The task is to find, among 12 crystals of space group P4/mmm that contain oxygen, a crystal whose volume per atom is 12.430 Å³. A deviation of 0.100 Å³ is allowed. The calculations use PET-MAD-S 1.6 in UPET 0.3.1, one crystal after another. Each candidate comes with a known mean atomic mass, shown in the table.

```
candidate    mean atomic mass (u)
SrNb2PbO6                   57.66
V2NO                        32.97
Na2TiMoO6                   28.58
W2MoO9                      50.64
Sr2ZrTiO6                   41.03
Sr2NbSnO6                   48.29
Sr2ScVO6                    36.71
K2TaBiO6                    56.41
LiInO                       45.92
Li2TiMoO6                   25.37
NbGaPb2O6                   67.30
Ba4Zr3TiO12                 53.14
```

For crystals of space group P4/mmm that contain oxygen, earlier results link the two properties: a higher mean atomic mass mostly comes with a larger volume per atom. This tells us which candidate to try.

Start with LiInO. Its volume per atom is 13.204 Å³. The value exceeds the target. Next is Sr2ScVO6, with a lower mean atomic mass, namely 36.71 u. The calculation gives 12.368 Å³. This crystal is the one we were looking for.